Screening crystals that contain silicon by density

The density should be 2.29 g/cm³, within 0.20 g/cm³. Candidates: 12 crystals that contain silicon, calculated in turn with PW91 in GPAW. Each candidate's mean atomic mass is known in advance, as follows:

```json
[
  {"candidate": "ZrSiGeC", "structure": "R3m", "mean atomic mass (u)": 50.99},
  {"candidate": "TiSi", "structure": "Cmmm", "mean atomic mass (u)": 37.98},
  {"candidate": "TaSiC2", "structure": "P3m1", "mean atomic mass (u)": 58.26},
  {"candidate": "ZrSi", "structure": "CsCl type", "mean atomic mass (u)": 59.65},
  {"candidate": "Si2SnPb5", "structure": "P3m1", "mean atomic mass (u)": 151.36},
  {"candidate": "NbSiC2", "structure": "P6_3mc", "mean atomic mass (u)": 36.25},
  {"candidate": "SiGe4Sn3", "structure": "P-43m", "mean atomic mass (u)": 84.34},
  {"candidate": "TiSi2O6", "structure": "C222", "mean atomic mass (u)": 22.23},
  {"candidate": "HfNiSi", "structure": "half-Heusler", "mean atomic mass (u)": 88.42},
  {"candidate": "NbSiC2", "structure": "P3m1", "mean atomic mass (u)": 36.25},
  {"candidate": "NiSi", "structure": "CsCl type", "mean atomic mass (u)": 43.39},
  {"candidate": "SiGe", "structure": "Pmma", "mean atomic mass (u)": 50.36}
]
```

Among crystals that contain silicon, a higher mean atomic mass has mostly gone with a higher density in earlier results. The search uses this to pick candidates.

NiSi is calculated first and gives 6.26 g/cm³. To bring the value down, TiSi2O6 is chosen for its lower mean atomic mass (22.23 u). Result: 2.29 g/cm³. This crystal is the one that was looked for, and the search ends.